We seek the pressure for which the volume per atom of TiPbS3 (cubic perovskite) equals 20.42 Å³ within 0.06 Å³. The calculations are done with PBEsol using Quantum ESPRESSO. Only the settings 0, 1.5, 3 and 6 GPa were available for the runs.

At 0 GPa, the calculation yields 20.78 Å³.

The value obtained so far is too high. Since pressure lowers the volume per atom, the search moves to 3 GPa. This run gives 20.12 Å³.

Fitting a straight line to the last two runs points to about 1.6 GPa. We take 1.5 GPa as the nearest option. The result is 20.44 Å³.

The result is within the tolerance. No further runs are needed.